For Ga2AsBr (R3m) we are looking for the biaxial strain in the (0001) plane that gives a mean nearest-neighbour distance of 2.559 Å, with a tolerance of 0.001 Å. The calculations use rev-vdW-DF2 in VASP. The list of possible settings is short: -1, -0.5, 0, +0.5 and +1 %. Nothing outside that list can be run.

We begin at 0 %, which gives 2.563 Å.

Here the physics tells us where to go: stretching a crystal usually moves its atoms apart. Our value is too high, so we step to -1 % and get 2.554 Å.

From the last two runs, a linear estimate says about -0.44 %. We go to -0.5 %, as close as we can get, and the result is 2.559 Å.

This result is close enough to the target of 2.559 Å, which ends the search.

Every run mentioned so far appears in the table below, earliest first.

| strain (%) | mean nearest-neighbour distance (Å) |
|---|---|
| 0 | 2.563 |
| -1 | 2.554 |
| -0.5 | 2.559 |